### Crystals of three elements: search by minimum direct gap

Problem: which of 15 crystals of three elements has a minimum direct gap of 3.102 eV within 0.100 eV? The minimum direct gap is calculated one candidate at a time with PBEsol+U in Quantum ESPRESSO.

Earlier calculations give the following values of volume per atom for the candidates.

| candidate | volume per atom (Å³) |
|---|---|
| BaTiO3 (P3m1) | 13.673 |
| ZrTiO4 (I-4m2) | 12.828 |
| PbTiO3 (P4mm) | 12.424 |
| MgTiO3 (R3m) | 11.671 |
| MgCd2O3 (P-3m1) | 11.812 |
| Mg4ZnSe5 (I4/m) | 19.873 |
| PbTiO3 (cubic perovskite) | 12.128 |
| CaTiO3 (R3m) | 11.549 |
| ScCuSe2 (I-42d) | 23.865 |
| FeRuTe4 (P2/m) | 22.146 |
| PbTiO3 (Amm2) | 12.337 |
| ScAgO2 (R-3m) | 13.537 |
| PbTiO3 (R3m) | 12.322 |
| CuScO2 (R-3m) | 12.659 |
| InCuSe2 (P6_3/mmc) | 26.238 |

In earlier results for crystals of three elements, the minimum direct gap mostly falls as the volume per atom rises: a larger volume per atom goes with a smaller minimum direct gap. The candidates are chosen accordingly.

1. Run 1: BaTiO3, 2.315 eV.
2. Since the value lies below the target, CaTiO3 is chosen for its smaller volume per atom of 11.549 Å³. It yields 3.159 eV.

This is the crystal sought. The search is complete after two runs.